**Searching crystals that contain selenium for a chosen effective electron mass**

The question is which of 13 crystals that contain selenium has an effective electron mass of 0.49 mₑ, within 0.02 mₑ. We calculate the effective electron mass with vdW-DF-cx in SIESTA 5.4.2, one candidate at a time. We can start from what earlier calculations tell us, namely the minimum direct gap of each candidate:

```
candidate            minimum direct gap (eV)
Mg5SeS4 (R3m)                            2.8
Zn6Se5S (P3m1)                           1.4
Zn4TeSe2S (Pmm2)                         1.2
Mg2Cd3Hg3Se8 (P222)                      0.5
Cd4TeSe3 (Cm)                            0.5
MoTeSe (P6_3mc)                          1.2
Zn6Te5Se (P3m1)                          1.0
Ga4TeSe3 (P3m1)                          0.5
GaInSe2 (R3m)                            0.3
GaIn3Se3S (P3m1)                         0.3
ZnPbSeS (R3m)                            1.5
Hf3Se2S4 (P3m1)                          1.3
LaYAl2Se6 (R32)                          0.7
```

We can lean on what is known for crystals that contain selenium. There, those with a larger minimum direct gap have mostly shown a larger effective electron mass, and this guides the choice.

Let's begin with Zn6Te5Se. Its effective electron mass is 0.12 mₑ. Since that's too low, we look for a larger minimum direct gap. For ZnPbSeS the minimum direct gap is 1.5 eV, and the result is 0.49 mₑ. Since the result is within the tolerance of the target value, this is the crystal we wanted.